## Notes on biaxial strain in its plane and the target minimum direct gap of TlI (single layer)

Goal for TlI (single layer): find the biaxial strain in its plane that gives a minimum direct gap of 2.84 eV, to within 0.01 eV. Runs are done in Quantum ESPRESSO 7.5 at the PBE level. Calculations are limited to 0, +0.5, +1 and +2 %.

Run 1, at 0 %, yields 2.74 eV. Too low on the first run, which already used an extreme setting. The remaining choices all lie on one side. Trying +0.5 %: 2.77 eV. On a linear estimate the target lies at about +1.67 %. The closest setting that can be run is +2 %: 2.84 eV. This meets the target of 2.84 eV. Search ends.